Finding the biaxial strain in the (001) plane that gives Ti2SiGe (C2/m) a chosen mean nearest-neighbour distance

The aim was to find the biaxial strain in the (001) plane that brings the mean nearest-neighbour distance of Ti2SiGe (C2/m) to 2.6072 Å, within 0.0009 Å. I calculated it with PET-MAD-S 1.6 in UPET. Calculations are possible at -1.2, 0, +1.2 and +2.4 % only, and at no other setting.

A first calculation at 0 % gives 2.6011 Å.

The current value is too low. From physics, stretching a crystal usually moves its atoms apart. The next setting is therefore +2.4 %, and there the value is 2.6126 Å.

Taking the last two runs and joining them by a straight line gives about +1.3 % for the target. Running +1.2 %, the closest available, gives 2.6070 Å.

This is within the tolerance, so I ended the search here.

The following table repeats each run described above, in the sequence in which it was made.

```
strain (%)  mean nearest-neighbour distance (Å)
0                                        2.6011
2.4                                      2.6126
1.2                                      2.6070
```